For GaAlSb2 (P3m1), the aim is a minimum direct gap of 0.683 eV, within 0.008 eV, by adjusting the strain along [1-100] under uniaxial stress. Each run is calculated with HSE06@PBE in GPAW. All structures used here had previously been relaxed with LDA. Runs could be performed at 0, +0.5, +1 and +1.5 % and at no other settings.

Starting at 0 %, the result is 0.835 eV. The first run, at the extreme end of the available settings, gives a value above the target, so only the settings on one side remain. The next is +0.5 %, which gives 0.786 eV. A straight line through the last two runs reaches the target at about +1.55 %. The nearest available setting, +1.5 %, gives 0.682 eV. This falls within the tolerance, which concludes the search.

The table below summarizes every run, arranged in the sequence in which it was performed.

```
strain (%)	minimum direct gap (eV)
0	0.835
0.5	0.786
1.5	0.682
```